There are 13 crystals that contain oxygen to choose from. The aim is a minimum direct gap of 3.08 eV, within 0.07 eV. Candidates are calculated one after the other with PBE+D3(BJ) in GPAW. The following table lists the formation energy of the candidates. Each value is taken from earlier calculations.

```json
[
  {"candidate": "PbO", "structure": "Pmn2_1", "formation energy (eV/atom)": -1.0976},
  {"candidate": "TiZnBi2O6", "structure": "P4mm", "formation energy (eV/atom)": -1.8024},
  {"candidate": "MgSn3O4", "structure": "Pmm2", "formation energy (eV/atom)": -1.5644},
  {"candidate": "ScInO3", "structure": "P3m1", "formation energy (eV/atom)": -2.4025},
  {"candidate": "CrO3", "structure": "Ama2", "formation energy (eV/atom)": -1.6069},
  {"candidate": "MoSnTeO8", "structure": "P3m1", "formation energy (eV/atom)": -1.3704},
  {"candidate": "Zn2CdSn3O6", "structure": "P4mm", "formation energy (eV/atom)": -1.0868},
  {"candidate": "MgSnO2", "structure": "P2_1/m", "formation energy (eV/atom)": -1.8559},
  {"candidate": "YAlO3", "structure": "P3m1", "formation energy (eV/atom)": -3.0598},
  {"candidate": "NbAsO4", "structure": "Pmn2_1", "formation energy (eV/atom)": -1.9120},
  {"candidate": "ZrGe2SnO8", "structure": "Pmm2", "formation energy (eV/atom)": -1.9230},
  {"candidate": "MgCdSn2O4", "structure": "Pm", "formation energy (eV/atom)": -1.4826},
  {"candidate": "AuBiO2", "structure": "P3m1", "formation energy (eV/atom)": -0.3307}
]
```

Earlier results for crystals that contain oxygen help here. In them, formation energy and minimum direct gap mostly move in opposite directions. The choice of candidate follows from this.

The first crystal tried is PbO. The result is 1.82 eV.

This is below the target. A lower formation energy should help. ScInO3 has a formation energy of −2.4025 eV/atom, and its result is 1.25 eV.

Against the rule of thumb, ScInO3 moved the value away from the target. The formation energy is therefore not the only thing that matters. The search proceeds. Since the result is too low, the next candidate has a lower formation energy. It is YAlO3, whose formation energy is −3.0598 eV/atom. The calculation gives 3.06 eV.

This crystal meets the target within the tolerance. No further candidates are needed.